### Adjusting the maximum atomic spin moment of MnFeCo3Ni3 (R-3m) by biaxial strain in the (0001) plane

This section describes a search for the biaxial strain in the (0001) plane that brings the maximum atomic spin moment of MnFeCo3Ni3 (R-3m) to 3.395 μB, within 0.007 μB. All runs use r2SCAN in VASP. Prior to these calculations, all structures were relaxed with PBEsol. Calculations are available only at the following settings: -0.8, 0, +0.8 and +1.6 %.

Starting at 0 %, the value obtained is 3.338 μB. This is too low. Since a single run does not show in which direction to move, a second run is made at +1.6 %, giving 3.412 μB. The target lies between the results at 0 % and +1.6 %, so the next run is made at +0.8 %, between the two. It gives 3.375 μB. No available setting reproduces 3.395 μB within the tolerance. The neighbouring settings +0.8 % and +1.6 % bracket the target, and the better of them, +1.6 %, gives 3.412 μB. A straight line through both results reaches the target at approximately +1.23 %.